Which of 10 crystals of space group P3m1 that contain oxygen has an effective electron mass of 0.72 mₑ, within 0.03 mₑ? To answer this, the effective electron mass is calculated for one candidate at a time with PBEsol in VASP 6.6.1. Known from earlier calculations, the band gap of the candidates is as follows.

```
candidate  band gap (eV)
ZrHfSiO6           2.387
ZrSi3O8            4.641
Mg4HfGeO8          3.441
MgCdO2             0.754
Si3SnO8            3.199
LaYIn2O6           1.461
ScAgO2             0.568
ZrHfSnO6           2.694
ZrHfGeO6           2.143
ScBiO3             1.342
```

Guided by earlier results for crystals of space group P3m1 that contain oxygen, in which a larger band gap mostly came with a larger effective electron mass, the search picks its candidates accordingly.

1. As a starting point, MgCdO2 is calculated, giving an effective electron mass of 0.19 mₑ.
2. This is too low, so a crystal with a larger band gap comes next: ZrHfSnO6, whose band gap is 2.694 eV. It gives 0.70 mₑ.

In total two runs were needed to find the crystal that was looked for.